Finding the pressure at which TaC (rock salt) reaches a target density

The task is to find the pressure at which TaC (rock salt) has a density of 14.24 g/cm³, to within 0.01 g/cm³. Each run uses PBE in the unnamed code. Runs can only be done at -1, 0, 2.1 and 4.5 GPa. Nothing in between is available.

We start at 0 GPa and obtain 14.29 g/cm³. The value so far is too high. Since pressure raises the density, the next run moves to -1 GPa, which gives 14.25 g/cm³. This meets the tolerance, which ends the search after two runs.